### Searching crystals of space group I-4 for a chosen effective hole mass

Candidate by candidate, GLLB-SC calculations in GPAW test 12 crystals of space group I-4 for an effective hole mass within 0.020 mₑ of 0.225 mₑ. The atomic positions and cell shapes are relaxed beforehand with PBE.

The following table collects the minimum direct gap of each candidate, as known from earlier calculations.

| candidate | minimum direct gap (eV) |
|---|---|
| MgZnCd2Te4 | 2.0 |
| Zn4TeSe2S | 2.1 |
| GaPSe4 | 3.1 |
| Si9C | 1.7 |
| Ga2CdSe4 | 2.4 |
| MgZnCd2Se4 | 2.3 |
| Zr2SiGeO8 | 7.1 |
| Si9Sn | 1.7 |
| Si9Pb | 1.4 |
| Li2ZnSnSe4 | 2.8 |
| ZnGa2Se4 | 2.4 |
| MgZnCd2S4 | 3.3 |

In earlier results for crystals of space group I-4, candidates whose minimum direct gap is larger mostly have an effective hole mass that is larger. This guides which one the search tries.

First up is MgZnCd2S4, yielding 0.509 mₑ.

To bring the value down, we try Ga2CdSe4, with a minimum direct gap of 2.4 eV, which is smaller. It returns 0.391 mₑ.

That is too high, so we pick a crystal with a smaller minimum direct gap: MgZnCd2Te4, with 2.0 eV. It gives 0.278 mₑ.

Too high. We turn to Si9C, whose minimum direct gap is smaller at 1.7 eV, and obtain 0.341 mₑ.

The value for Si9C moves the wrong way. Other factors besides the minimum direct gap are at work, so we keep searching. Since the value lies above the target, we choose Si9Pb for its smaller minimum direct gap, 1.4 eV. Its result is 0.224 mₑ.

That matches the target of 0.225 mₑ, and the search ends after five runs.